At which biaxial strain in the (0001) plane would the minimum direct gap of Ge3SnBr8 (P-6m2) come to 2.814 eV, within 0.020 eV? We answered this with HSE06@PBE runs in GPAW 26.7.0. Structural relaxation had been done separately, with rev-vdW-DF2. The search was limited to the settings for which runs were possible, namely -4.5, -3, -1.5 and 0 %.

The search began at -3 %, with a result of 2.688 eV. As the value was too low and the direction unclear, we made a second run at 0 %. The result was 2.924 eV. A straight line through the last two runs reached the target at about -1.4 %. The nearest available setting was -1.5 %, which gave 2.807 eV. It was within the tolerance, so the search stopped there.